A crystal with a band gap of 1.1 eV (tolerance 0.1 eV) is sought among 13 crystals of four elements. Each candidate is calculated in turn, using WC in SIESTA 5.4.2. Geometries: relaxed earlier with PBE.

For every candidate the mean atomic mass is known beforehand. It is given below.

| candidate | mean atomic mass (u) |
|---|---|
| ZrTiSi2O8 (I-4m2) | 27 |
| TaNbWC3 (Imm2) | 82 |
| FeCoNiPd (Pmmm) | 70 |
| BaSrTi2O6 (Fm-3m) | 42 |
| Al3In3AsP5 (Pmm2) | 55 |
| K2Au2GeSe4 (Fddd) | 96 |
| MgZnCd2Se4 (I-4) | 79 |
| Ba2HfSi2O8 (P4bm) | 49 |
| CoNiSi2As2 (R3m) | 54 |
| Sr2ZrTiO6 (P4/mmm) | 41 |
| Li2Nb2PbO7 (I4/mmm) | 43 |
| La2Ga5In5Co (I-4m2) | 97 |
| Si2Ge3Pb2C (Fmm2) | 88 |

The selection was guided by earlier results for crystals of four elements, according to which those with a higher mean atomic mass mostly have a smaller band gap. The first candidate is Sr2ZrTiO6. Its band gap comes out as 2.2 eV. This is too high, so a crystal with a higher mean atomic mass is taken next: Al3In3AsP5, with 55 u. It gives 1.3 eV. To bring the value down, MgZnCd2Se4 is calculated (mean atomic mass 79 u, higher): 1.1 eV. This result meets the target of 1.1 eV, so the crystal sought has been found, after three runs.